## Finding the pressure that gives MgSnO2 (Pm) a set lattice parameter b

We sought the pressure at which the lattice parameter b of MgSnO2 (Pm) reached 3.3261 Å to within 0.0090 Å, using PBE+D3(BJ) calculations in VASP. The available runs covered 0, 2.5, 5 and 7.5 GPa and no other settings.

A first run at 0 GPa gave 3.5000 Å. So far the value had been too high. As pressure usually shortens the lattice parameters, the search continued at 2.5 GPa, where the result was 3.4227 Å. From a straight line through the last two points, the target lay at about 5.6 GPa. The run at 5 GPa, the nearest setting, gave 3.3662 Å. Following a straight line through the previous two runs to about 6.8 GPa, we ran at the nearest setting, 7.5 GPa, and obtained 3.3209 Å. At 7.5 GPa, with 3.3209 Å, the target of 3.3261 Å was met. The search took four runs.